We determine the pressure for which the minimum direct gap of SnTeO4 (Cmmm) comes to 1.847 eV, within 0.010 eV, by a sequence of calculations with PBEsol in VASP. At settings other than 0, 5, 10 and 15 GPa, no runs could be done.

Starting at 0 GPa, one obtains 1.743 eV.

Since the search began at an end of the range and the result there is too low, only one side of the range is left to examine. The calculation at 5 GPa gives 1.809 eV.

By a linear estimate based on the last two runs, the target lies at about 7.9 GPa. The next run is therefore at 10 GPa, with the result 1.872 eV.

The settings 5 GPa and 10 GPa are adjacent, and the target of 1.847 eV lies between their results, but neither result falls within the tolerance. The closer of the two is 10 GPa, with 1.872 eV. Linear interpolation between them reaches the target at about 8.0 GPa.